Calculations with SevenNet-0 in SevenNet 0.13.0 search 13 crystals of space group Pmn2_1 for a maximum zone-centre phonon frequency without LO shift of 361.2 cm⁻¹, within 20.0 cm⁻¹. One candidate is calculated at a time. The following table shows the mean nearest-neighbour distance for each candidate, taken from earlier calculations.

```
candidate   mean nearest-neighbour distance (Å)
KLaC2O6                                  1.5662
MgHgO2                                   2.0591
In2SeS                                   2.6056
TiCo2MoSi2                               2.3790
InNi2Sb                                  2.5875
HfNiSi2                                  2.4804
CoPtSiGe                                 2.3649
YTi2AgO6                                 1.9881
Ti2Pd2SiGe                               2.5239
TaNbO4                                   2.0037
FeAsI                                    2.4458
PdRuSiGe                                 2.4422
LiAgCl2                                  2.4493
```

Among crystals of space group Pmn2_1, a larger mean nearest-neighbour distance mostly goes with a lower maximum zone-centre phonon frequency without LO shift, according to earlier results. The search made use of this.

The search begins with YTi2AgO6, which gives 738.3 cm⁻¹. The value is too high. The search moves to a larger mean nearest-neighbour distance. CoPtSiGe, with 2.3649 Å, gives 371.8 cm⁻¹. This crystal is therefore the one sought.